## Matching a wanted ionisation energy among films with (101) faces

We have 11 films with (101) faces and want one with an ionisation energy of 6.527 eV, give or take 0.200 eV. Each candidate gets its own PBEsol calculation in the unnamed code. Earlier work has calculated the mean nearest-neighbour distance for all candidates. The table lists them.

```
candidate       crystal structure                     film  mean nearest-neighbour distance (Å)
ScVO4(101)                 I4_1/a                    8.8 Å                               1.7722
GdNbO4(101)                I4_1/a                   14.2 Å                               1.9474
SrAlGaSe4(101)             P4/nbm                    4.8 Å                               2.4834
GeO2(101)                P4_12_12                   12.3 Å                               1.7699
Ba3Lu2O6(101)              I4/mmm                    4.2 Å                               2.2178
BaAlGeF(101)               P4/nmm                    3.9 Å                               2.5108
Bi2TeO2(101)               I4/mmm                    7.6 Å                               2.3520
ZrO2(101)                P4_2/nmc                    5.9 Å                               2.0865
LaNbO4(101)                I4_1/a                   14.6 Å                               1.9512
Zr5Se2O8(101)                   –  15 Å, Se at the surface                               2.1829
SiO2(101)                P4_12_12                    4.1 Å                               1.6331
```

The search draws on a trend in earlier results for films with (101) faces. Those with a larger mean nearest-neighbour distance mostly show a lower ionisation energy. First up is GeO2(101), yielding 8.422 eV. To bring the value down, we try ZrO2(101), with a mean nearest-neighbour distance of 2.0865 Å, which is larger. It returns 6.655 eV. This crystal fits the target, and the search finishes after two runs.